This search looks for the biaxial strain in the (001) plane that gives Co3NiSi8 (Cmmm) a mean nearest-neighbour distance of 2.270 Å ± 0.002 Å. The runs are made with PBEsol in VASP 6.6.1. Results can be obtained at -1.6, -0.8, 0, +0.8 and +1.6 % only.

A first calculation at 0 % yields 2.294 Å. So far the value is too high. It is known that stretching a crystal usually moves its atoms apart. This points to −1.6 % as the next setting. The result is 2.271 Å. This lies within the tolerance. The search ends after two runs.